# Control of the maximum zone-centre phonon frequency without LO shift of BaZrAl2O6 (R32) by pressure

We searched for the pressure at which the maximum zone-centre phonon frequency without LO shift of BaZrAl2O6 (R32) equals 871 cm⁻¹ to within 3 cm⁻¹. All runs used rigid-ion Morse as implemented in LAMMPS. Calculations are available only at 0, 2, 4 and 6 GPa.

We started at 0 GPa and obtained 866 cm⁻¹. Starting at the limit of the range, the first run gave too low a value. The remaining settings all lie on one side of it. Of these, 4 GPa comes next. Its run gives 891 cm⁻¹. The target lies between the results at 0 GPa and 4 GPa, so the next run was at 2 GPa, between them. It gave 879 cm⁻¹. The search ends without a suitable setting. The neighbouring settings 0 GPa and 2 GPa bracket the target of 871 cm⁻¹. Both results lie outside the tolerance. The nearer result is 866 cm⁻¹, obtained at 0 GPa. Linear interpolation places the target at about 0.8 GPa.